Here I looked for the biaxial strain in the (10-10) plane that gives Cd (hcp) an in-plane stress of 1.554 GPa, allowing a deviation of 0.200 GPa. All runs used PBEsol in VASP 6.6.1. Since the calculations can only be done at -1.5, -0.75, +0.75 and +1.5 %, the question really comes down to which of these settings gets closest.

I started at -0.75 %, which gives -0.960 GPa. The current result is too low, and more stretching needs more tensile stress. Putting those two together, the next setting to try was +1.5 %. It gave 1.680 GPa. Since this is within the tolerance, the search is finished, with two runs in total. Exactly 1.554 GPa would lie at about +1.393 %, judging by interpolation between the runs.